Screening of crystals of space group Pmn2_1 that contain oxygen for a chosen formation energy

Using VASP 6.6.1 with PBE+U, the formation energy was computed candidate by candidate to find which of 10 crystals of space group Pmn2_1 that contain oxygen comes to -2.76 eV/atom within 0.06 eV/atom.

Each candidate's volume per atom has been obtained in earlier calculations. The values are summarised in the following table.

```
candidate  volume per atom (Å³)
Na4CoAgO4                  14.9
Cr2CdB2O7                  10.3
MnCu2SnO4                  13.6
VCr2O3F3                   11.3
CaPrMn2O6                  11.6
LiYCr2O6                   10.4
CaNdMn2O6                  11.5
RbNbCr3O9                  13.0
VCrAgO5                    13.5
CsTaCr3O9                  13.2
```

For crystals of space group Pmn2_1 that contain oxygen, earlier results indicate that the formation energy is mostly higher where the volume per atom is larger. This relation was used to choose candidates.

Calculation starts with RbNbCr3O9, which gives -2.28 eV/atom.

Too high. A crystal with a smaller volume per atom is chosen, CaPrMn2O6 (11.6 Å³), and gives -2.75 eV/atom.

This crystal is therefore the one sought, and the search ends here.